At which strain along [100] under uniaxial stress does the transverse strain of AlGa6As5P2 (Cm) come to 0.28 %, within 0.03 %? This is determined with PBE in VASP. No settings other than -1, -0.5, +0.5 and +1 % were considered in the runs.

The first calculation, at +1 %, results in −0.28 %. The result is too low, and a crystal that is stretched in one direction usually shrinks across it. The next setting is therefore −0.5 %, for which 0.15 % is obtained. From the last two runs, a straight line suggests about −0.95 %. The closest setting available is −1 %, which yields 0.29 %. This is within the tolerance, and the search is ended.